Which of 10 crystals that contain lanthanum has a formation energy of -3.216 eV/atom, within 0.100 eV/atom? The formation energy is calculated with PBE in CP2K 2026.2, one candidate at a time. The table below gives the volume per atom of every candidate. These values come from earlier calculations.

| candidate | volume per atom (Å³) |
|---|---|
| LaPd2P2 (I4/mmm) | 18.0 |
| La2ZnO4 (Cmce) | 14.6 |
| NaLaHf2Te6 (Amm2) | 36.3 |
| LaSiGe (P6_3/mmc) | 23.5 |
| LaYMgOs (F-43m) | 24.2 |
| LaIrSi3 (I4mm) | 18.4 |
| LaYTaNbO8 (C2) | 13.3 |
| NaLaSn2O6 (Fm-3m) | 13.7 |
| La4Hf3O12 (R-3) | 13.8 |
| LaNbSn2O6 (P4/mmm) | 16.6 |

Earlier results for crystals that contain lanthanum show that those with a larger volume per atom mostly have a higher formation energy. This guides the choice of candidate. For LaIrSi3, the first candidate, the formation energy is -0.797 eV/atom. Too high. The next candidate should have a smaller volume per atom. NaLaSn2O6, at 13.7 Å³, gives -1.803 eV/atom. The value exceeds the target. A smaller volume per atom is called for. LaYTaNbO8 has 13.3 Å³ and gives -3.207 eV/atom. This crystal meets the target of -3.216 eV/atom. No more candidates need testing.